## Adjusting biaxial strain in the (11-20) plane to reach a set volume per atom for Al3NiPt (P3m1)

Aim: find the biaxial strain in the (11-20) plane at which Al3NiPt (P3m1) has a volume per atom of 14.645 Å³, within 0.010 Å³. Calculations with PBEsol in the unnamed code. The calculations can be done at -1.5, -1, -0.5 and 0 % and at no other settings.

At 0 % the first run gives 14.736 Å³.

Value too high at this point. Because stretching a crystal usually gives it more volume, the correction points toward -1 %. Run at -1 %: 14.553 Å³.

From a linear estimate through the last two points, the target lies at about -0.50 %. The nearest setting available is -0.5 %, which gives 14.645 Å³.

That meets the target 14.645 Å³ within tolerance. Search stopped after three runs.

All runs described above are listed below in the order they were made.

| strain (%) | volume per atom (Å³) |
|---|---|
| 0 | 14.736 |
| -1 | 14.553 |
| -0.5 | 14.645 |